There are 13 candidates, all crystals that contain aluminium. The goal is an effective electron mass of 0.154 mₑ, with a tolerance of 0.020 mₑ. Calculations use PBEsol in VASP 6.6.1, one crystal at a time.

The band gap of every candidate is known from earlier calculations. It is listed below.

| candidate | structure | band gap (eV) |
|---|---|---|
| Sc3Al2GaN6 | P3m1 | 2.59 |
| Al3As2P | P3m1 | 1.26 |
| AlIn3S6 | R3 | 0.93 |
| Al3In3SbAs4P | Cm | 0.64 |
| ScAl2BiO6 | P2_1/c | 1.80 |
| AlAgS2 | I-42d | 1.83 |
| Al2GaIn2N5 | Cm | 1.12 |
| ScAl2InO6 | I-42m | 1.70 |
| Al4BSbAs4 | Imm2 | 0.93 |
| AlB2BiO6 | C2 | 4.10 |
| Al3InO6 | C2/m | 3.25 |
| Al2GaBN4 | Pm | 3.67 |
| AlIn6As2P5 | R3m | 0.34 |

For crystals that contain aluminium, band gap and effective electron mass tend to rise together. Earlier results show a larger band gap mostly paired with a larger effective electron mass. This steers the choice.

The first candidate is Al3As2P. Its effective electron mass comes out at 0.315 mₑ. The result is too high. Next is AlIn6As2P5, with a smaller band gap (0.34 eV). It gives 0.039 mₑ. Linear estimate for the band gap: about 0.72 eV. Nearest remaining candidate: Al3In3SbAs4P, at 0.64 eV. Result: 0.070 mₑ. This undershoots. The search turns to Al2GaIn2N5, whose band gap is larger at 1.12 eV. The result is 0.157 mₑ. This is the crystal sought. The search ends after four runs.